To find which of 11 crystals that contain sodium reaches a minimum direct gap of 2.3 eV (within 0.2 eV), I calculated candidates one after the other using SCAN in VASP. The table gives the mean atomic mass, known beforehand, for each candidate.

```
candidate     structure  mean atomic mass (u)
NaInO2         P6_3/mmc                 42.45
NaF           rock salt                 20.99
NaReS4         I4_1/amd                 56.24
Na2BiSbO6            R3                 47.27
Na4Br3Cl          Pm-3m                 45.89
NaZnCuTe2         P-4m2                 81.42
NaAlTe2          I4/mcm                 76.29
NaYS2              R-3m                 44.00
NaLi2As         Heusler                 27.95
NaPCO               R3m                 20.49
Na2Te      antifluorite                 57.86
```

The guide here was a trend from earlier results for crystals that contain sodium, in which a higher mean atomic mass mostly comes with a smaller minimum direct gap.

Starting with NaPCO, I got a minimum direct gap of 3.4 eV.

Too high, so I picked NaLi2As, whose mean atomic mass of 27.95 u is higher. Its result was 2.3 eV.

Since this is within the tolerance, this crystal is the answer, found after two runs.